Our goal: tune the share of Mg replaced by Zn until the volume per atom of MgSe (rock salt) comes to 20.12 Å³, to within 0.07 Å³. Each run is a PBE calculation done in VASP. Keep in mind that runs are possible only at 0, 25, 50, 75 and 100 %, and at no other setting.

At 0 %, our first calculation comes out at 20.84 Å³. Starting at the edge of the available settings gave a value above what we want. Nothing lies past that edge, so the search can only continue inward, with 50 %. That run gives 20.15 Å³. That is within the tolerance, and the search stops after two runs.